**In search of the right strain along [001] under uniaxial stress: the Fermi velocity of TaAl3 (I4/mmm)**

At which strain along [001] under uniaxial stress does the Fermi velocity of TaAl3 (I4/mmm) reach 3.47 ×10⁵ m/s, within 0.01 ×10⁵ m/s? Calculations with vdW-DF-C09 in SIESTA are used to answer this question. Calculations are available only at the following settings: -2, -1, 0, +1 and +2 %.

Starting at 0 % gives a value of 3.44 ×10⁵ m/s. Because the value is below the target and its trend is not yet known, the next run is placed at -2 %. It gives 3.39 ×10⁵ m/s. A straight line through the previous two results meets the target at approximately +1.2 %. Running at the nearest available setting, +1 %, gives 3.47 ×10⁵ m/s. The result falls within the tolerance, which concludes the search.